This search looks for the pressure that gives BaSnSO2 (P4/mmm) a density of 6.46 g/cm³, with a tolerance of 0.03 g/cm³. All runs use PBEsol in VASP. Runs are available only at 0, 2.5, 5 and 10 GPa.

The run at 0 GPa comes first and gives 5.96 g/cm³. It is known that pressure raises the density. The value so far being too low, 2.5 GPa was chosen next and gave 6.11 g/cm³. A linear estimate from the last two results puts the target near 8.3 GPa. The closest setting is 10 GPa, which gives 6.48 g/cm³. This lies within the tolerance of the target, so the search ends.